The aim is to find the thickness of a film with (11-20) faces at which the mean nearest-neighbour distance of AlCu (WC type) reaches 2.508 Å, within 0.002 Å. This is determined by calculations with r2SCAN in the unnamed plane-wave code. The runs are restricted to the settings 5.5, 8.3, 11 and 13.8 Å.

At 5.5 Å, the first calculation yielded 2.465 Å. The first run was made at the extreme end of the available settings, and its result was too low. Only settings on one side therefore remain, and 11 Å was taken next. It gave 2.491 Å. The step was too small. A run further along, at 13.8 Å, resulted in 2.507 Å. The required value of 2.508 Å is reproduced within the tolerance. No further settings were tried.